### A search over biaxial strain in the (110) plane for a chosen strain normal to the plane of LiNi2Sn (Heusler)

For LiNi2Sn (Heusler), the question was at which biaxial strain in the (110) plane its strain normal to the plane would equal 0.915 %, to within 0.200 %. Runs with r2SCAN in the unnamed code were made to answer it. Only the settings -2, -1, +1 and +2 % were available for the runs.

Starting at +1 %, the first result was -0.832 %.
The value so far was too low. Since a crystal that is stretched in a plane usually gets thinner across it, the next run used -2 %, which gave 1.658 %.
A straight line through the last two runs reached the target at about -1.1 %. The nearest available setting was -1 %, which gave 0.827 %.
This met the target within the tolerance, which concluded the search.

The runs were recorded as follows, listed in the order of execution.

```
strain (%)  normal strain (%)
1                      -0.832
-2                      1.658
-1                      0.827
```